Search over thickness of a film with (110) faces for a target minimum direct gap in ZnS (zinc blende)

The question here is at which thickness of a film with (110) faces the minimum direct gap of ZnS (zinc blende) reaches 2.358 eV, within 0.030 eV. We answer it with calculations using LDA in VASP. The structures used here are not relaxed with the same method. They were relaxed earlier with r2SCAN. Calculations are available only at the following settings: 3.9, 7.7, 11.6 and 15.4 Å.

A first calculation at 3.9 Å yields 2.749 eV. With the first run at the edge of the range and its value too high, there is just one direction left. We continue with 11.6 Å and obtain 2.211 eV.

With the target somewhere between the results at 3.9 Å and 11.6 Å, the next run goes to 7.7 Å and gives 2.341 eV. With this result the target of 2.358 eV is met, and the search ends.